Calculations with PET-OMAD-S, performed in UPET, are used to find the biaxial strain in the (001) plane at which GeO2 (rutile) has an isotopically pure lattice thermal conductivity at 300 K of 38 W/(m K), allowing a deviation of 1 W/(m K). Calculations are available only at the settings -1.6, -0.8, 0, +0.8 and +1.6 %.

At 0 %, the first calculation yields 43 W/(m K).

The value is above the target, and one result alone does not indicate the direction to go. A second run at +0.8 % gives 38 W/(m K). This meets the target of 38 W/(m K) within the tolerance, and the search concludes after two runs.